A crystal with a surface energy of 0.573 J/m² within 0.020 J/m² is sought among 9 films that contain indium. The calculations, performed one candidate at a time, employ PET-OMat-S in UPET 0.3.1.

The following table gives the mean nearest-neighbour distance of the candidates, taken from previous calculations.

| candidate | crystal structure | film | mean nearest-neighbour distance (Å) |
|---|---|---|---|
| Al3In2P5(100) | Imm2 | 6.0 Å | 2.40 |
| In3Cd(0001) | P6_3/mmc | 8.1 Å | 3.30 |
| Sc5InN6(100) | C2/m | 14.3 Å | 2.18 |
| In3Ag5(11-20) | P-3m1 | 7.8 Å | 2.91 |
| InAuTeSe(11-20) | R3m | 4.5 Å | 2.61 |
| CuInS2(110) | I-42d | 9.9 Å | 2.32 |
| GaIn3As2P2(010) | Cm | 8.3 Å | 2.50 |
| InP(110) | zinc blende | 12.5 Å | 2.56 |
| In2B(001) | Pnnm | 7.6 Å | 2.30 |

Within films that contain indium, a larger mean nearest-neighbour distance has mostly been found together with a lower surface energy in previous results, and this observation informs which candidate is examined next.

For the first candidate, In3Ag5(11-20), the calculation yields 0.505 J/m². With the result too low, InP(110) is selected for its smaller mean nearest-neighbour distance (2.56 Å). Its calculated value is 0.582 J/m². Accordingly, this is the crystal in question, and the search ends here.